# Searching over pressure for a target Poisson's ratio in Pt (fcc)

Our question: at what pressure does the Poisson's ratio of Pt (fcc) reach 0.4268, within 0.0004? We answer it with PET-OMAD-S calculations in UPET 0.3.1. The answer must come from the settings we can actually run. Those are 0, 2.5, 5 and 10 GPa, and only those.

We begin with a run at 10 GPa. It returns 0.4200. The first run sat at the edge of the available settings. Its result was too low, so every remaining candidate lies on one side. We try 5 GPa and get 0.4245. Fit a straight line to the last two points. The target falls at roughly 2.4 GPa. So we run at 2.5 GPa, the nearest setting. We get 0.4266. This is close enough to the target of 0.4268. We stop here.